### Finding the pressure that brings Nb2Ru9Mo (P4/mmm) to a chosen mean nearest-neighbour distance

This search asks which pressure gives Nb2Ru9Mo (P4/mmm) a mean nearest-neighbour distance of 2.7020 Å, to within 0.0008 Å. Each step is an r2SCAN calculation in VASP. Only the settings 0, 2, 4 and 6 GPa are available for calculation.

The first run, at 6 GPa, gives 2.6919 Å. So far the result is too low, and physics points the way: pressure usually brings the atoms closer together. The search therefore tries 4 GPa and obtains 2.6971 Å. A straight line through the last two runs reaches the target at about 2.1 GPa. The nearest available setting is 2 GPa, and it gives 2.7024 Å. This one is within the tolerance, and the search finishes.